# The density of ScAlN2 (I4_1/amd) as a function of biaxial strain in the (001) plane

In this example, runs with PBEsol in GPAW 26.7.0 are made at different settings of biaxial strain in the (001) plane until the density of ScAlN2 (I4_1/amd) lies within 0.007 g/cm³ of 4.102 g/cm³. Runs can be carried out at -0.8, 0, +0.8 and +1.6 %, and at no other setting.

A first calculation at 0 % gives 4.198 g/cm³. So far the value is too high. It is known that stretching a crystal usually lowers its density. The search therefore moves to +1.6 %, with the result 4.104 g/cm³. The target is reached within the tolerance after two runs, and the search ends here.